Calculations with MACE-MPA-0, performed in MACE 0.3.16, are used to locate the biaxial strain in the (111) plane at which SiGe3C4 (P-43m) has a density of 5.00 g/cm³, within 0.03 g/cm³. Calculations are available only at the following settings: -3, -1.5, 0, +1.5 and +3 %.

A first calculation at +3 % yields 4.87 g/cm³.

It is well established that stretching a crystal usually lowers its density. As the current result was too low, the setting +1.5 % was the sensible next choice, and it returned 4.99 g/cm³. This meets the target within the tolerance, and two runs were needed in all.